# Finding the share of Sr replaced by Mg that gives SrO (rock salt) a chosen density

For SrO (rock salt), the share of Sr replaced by Mg is varied until the density reaches 3.9 g/cm³ within 0.1 g/cm³, with each run calculated by rigid-ion Morse in LAMMPS 22 Jul 2025. At settings other than 0, 25, 50 and 75 %, no runs could be done.

A first run at 50 % results in 4.3 g/cm³. This lies above the target. To find out which way to go, a second run is made at 0 %, and it gives 5.1 g/cm³. From a straight line through the last two runs, the target should be reached near 75 %. The run at 75 %, the nearest available setting, gives 3.9 g/cm³. This is within the tolerance, so the search ended after three runs.

The following table gives every run from this section in the order of calculation.

```
share replaced (%)  density (g/cm³)
50                              4.3
0                               5.1
75                              3.9
```